The task: find the biaxial strain in the (001) plane at which Ta2Nb3C2N3 (Amm2) has a mean nearest-neighbour distance of 2.2454 Å, give or take 0.0010 Å. Each trial is an r2SCAN calculation run in VASP. For this exercise, a calculation can be done at 0, +1.2, +2.4 and +3.6 %, but not in between or beyond these values.

Run one is at 0 % and yields 2.2367 Å. With the result too low, we use a piece of physics: stretching a crystal usually moves its atoms apart. That puts the next setting at +2.4 %, and the calculation gives 2.2515 Å. Using a linear estimate through the last two points gives about +1.4 %. The nearest setting is +1.2 %, and there the value is 2.2455 Å. We are within the tolerance now, and the search stops.

The runs described above are summarised below, from first to last.

```json
[
  {"strain (%)": 0, "mean nearest-neighbour distance (Å)": 2.2367},
  {"strain (%)": 2.4, "mean nearest-neighbour distance (Å)": 2.2515},
  {"strain (%)": 1.2, "mean nearest-neighbour distance (Å)": 2.2455}
]
```